For 15 crystals of space group P-6m2, the question is which one has a mean nearest-neighbour distance of 2.005 Å within 0.050 Å. Runs use PBE with the unnamed code, one crystal at a time.

Known values of mean atomic mass for all candidates:

| candidate | mean atomic mass (u) |
|---|---|
| Mn2SbCl | 67 |
| ZnCuO2 | 40 |
| NbVN2 | 43 |
| InAg2Sn | 112 |
| GaIn6Sb | 110 |
| KCdCO3F | 33 |
| V3Fe3Sn2 | 70 |
| Mn2BiCl | 89 |
| TaNb2C3 | 67 |
| SiGe3 | 61 |
| ZrTaN2 | 75 |
| Pd2SnBi | 135 |
| Mn2AsCl | 55 |
| Mn2PCl | 44 |
| Na8InHg3Pb4 | 108 |

The candidates are crystals of space group P-6m2. Earlier results for crystals of space group P-6m2 indicate that a higher mean atomic mass mostly comes with a larger mean nearest-neighbour distance, and this guides which candidate is tried.

First candidate: Mn2AsCl, giving 2.619 Å. The result exceeds the target. Next is KCdCO3F, whose mean atomic mass is lower at 33 u, and it gives 1.780 Å. The last two results, joined by a straight line, point to a mean atomic mass of about 39 u. Of the remaining crystals, ZnCuO2 (40 u) is nearest, with 2.018 Å. With this result the crystal meets the target of 2.005 Å, after three runs in all.